# Locating a wanted formation energy among crystals that contain silver

This entry identifies which of 13 crystals that contain silver has a formation energy of −2.2177 eV/atom, within 0.0600 eV/atom. It calculates the formation energy for one candidate at a time with r2SCAN in VASP. Each candidate comes with a known mean atomic mass, given below.

```
candidate,structure,mean atomic mass (u)
Zr5HfAgAu2,Fmm2,126.27
ZnAg2SnS4,I-4,66.01
YTaGa3Ag3,P-4m2,100.33
Ag3Ir3W4Mo2,Pm,152.29
Ag2ClF,P4/mmm,67.55
TaAgW2,Cmm2,164.12
Cu3Ag3Pt,Cmcm,101.33
Sc2CuAgS4,P222_1,48.70
Ga2CuAgSe4,I-4,78.34
Ag5PdSn2,Pmm2,110.40
CuAg2HgAs2S6,P1,68.51
InAgSe2,I4/mcm,95.16
Ca4AgAuO6,C2/m,46.76
```

Among crystals that contain silver, a higher mean atomic mass mostly goes with a higher formation energy, according to earlier results. The search uses this to choose candidates.

1. Starting with Zr5HfAgAu2, the search obtains −0.3525 eV/atom.
2. The result exceeds the target. The search moves to a lower mean atomic mass and takes Ca4AgAuO6 (46.76 u), which gives −2.1963 eV/atom.

This matches the target of −2.2177 eV/atom, and the search ends after two runs.